Wanted is the thickness of a hydrogen-capped film with (111) faces at which the ionisation energy of C (diamond) comes to 3.912 eV, give or take 0.020 eV. The answer comes from calculations with r2SCAN in VASP. All calculations start from structures relaxed with PBEsol. The available settings are limited to 6.2, 8.2, 10.3 and 12.3 Å.

At 12.3 Å, the first calculation gives 3.583 eV. At the extreme setting of the first run, the value is too low. This leaves settings on one side only. The search moves to 10.3 Å. It gives 3.646 eV. The direction was right, but the step was too small. The next run is at 8.2 Å and gives 3.743 eV. The step helped but did not reach the target. A further step to 6.2 Å gives 3.902 eV. This meets the target of 3.912 eV. The search took four runs.

Below is every run from this search, earliest first.

\begin{tabular}{lr}
\hline
thickness (Å) & ionisation energy (eV) \\
\hline
12.3 & 3.583 \\
10.3 & 3.646 \\
8.2 & 3.743 \\
6.2 & 3.902 \\
\hline
\end{tabular}